## Search among films that contain silicon for a target ionisation energy

Target: an ionisation energy of 4.628 eV, within 0.100 eV. Candidates: 11 films that contain silicon. Each is calculated in turn with PBEsol in VASP. Input data: the band gap of each candidate, from earlier calculations.

```
candidate        crystal structure                    film  band gap (eV)
Si3Ge(010)                    Imm2         6.4 Å, H-capped            1.0
ZrSiO4(001)                 I4_1/a                  10.5 Å            4.1
Si2PbC3(11-20)                P3m1                   6.6 Å            0.4
Si6Sb2N4O3(010)                  –  8 Å, Sb at the surface            1.4
SiC(10-10)                  P6_3mc         5.3 Å, H-capped            3.0
SiO2(0001)                  P3_221                  16.3 Å            3.8
Zn2SiO4(110)                 I-42d                  12.4 Å            2.2
SiGe4Sn(100)                  Imm2         4.1 Å, H-capped            1.4
SiGeN2O(100)                     –  10 Å, N at the surface            2.9
Si5Ge(010)                    Imm2        17.4 Å, H-capped            0.7
MgSiAs2(110)                 I-42d                  10.5 Å            0.9
```

Guide for the search: earlier results for films that contain silicon. In these, the ionisation energy is mostly higher where the band gap is larger.

The first candidate is SiGeN2O(100). Its ionisation energy comes out as 6.792 eV.

The last result is too high. A crystal with a smaller band gap is next. This is Si3Ge(010), with a band gap of 1.0 eV. It gives 4.619 eV.

The tolerance is met. This crystal is the result of the search.